The aim was to find which of 13 point defects in crystals that contain tantalum had a defect formation energy of 8.27 eV, within 0.30 eV. The defect formation energy was calculated with MACE-MPA-0 in MACE, one candidate at a time. Earlier calculations had already given the maximum shift of a host atom of every candidate. These values were as follows.

| candidate | crystal structure | defect | max. shift of a host atom (Å) |
|---|---|---|---|
| TaNb3Al12 | P2/m | Al vacancy (site 2 of 6), cell of 31 atoms | 0.1 |
| Ta5NbC3 | Cm | Nb-on-C antisite (next to 1 Nb and 5 Ta), cell of 36 atoms | 0.5 |
| TaB2 | P6/mmm | N interstitial, +0.75% biaxial strain in the (0001) plane, cell of 25 atoms | 0.2 |
| TaHgO3 | cubic perovskite | Ta vacancy, cell of 39 atoms | 0.5 |
| TaNb3C4 | P-6m2 | Ta vacancy, cell of 31 atoms | 0.2 |
| HfTa3C4 | Pm-3m | Ta vacancy, cell of 31 atoms | 0.1 |
| Ta4C3 | R3m | C vacancy (site 1 of 3), cell of 27 atoms | 0.1 |
| LuTaO4 | C2/c | O vacancy (4-fold site), cell of 23 atoms | 0.2 |
| Ta2NbVC4 | Pmm2 | V vacancy, cell of 31 atoms | 0.1 |
| TaVC | P3m1 | V-on-Ta antisite, cell of 27 atoms | 0.0 |
| TaNbN2 | Pmm2 | Nb vacancy, cell of 31 atoms | 0.1 |
| TaNbRu6 | P4/mmm | Ta vacancy, cell of 31 atoms | 0.1 |
| Ta2W2CN3 | Cmm2 | N vacancy (next to 4 Ta and 2 W), cell of 31 atoms | 0.0 |

The choice of candidates followed earlier results for point defects in crystals that contain tantalum, in which a larger maximum shift of a host atom mostly came with a higher defect formation energy.

The C vacancy in Ta4C3 was calculated first and gave 1.35 eV. The value lay below the target. The Nb-on-C antisite in Ta5NbC3, with a larger maximum shift of a host atom of 0.5 Å, was calculated next and gave 8.39 eV. This was the crystal that had been looked for, and the search ended.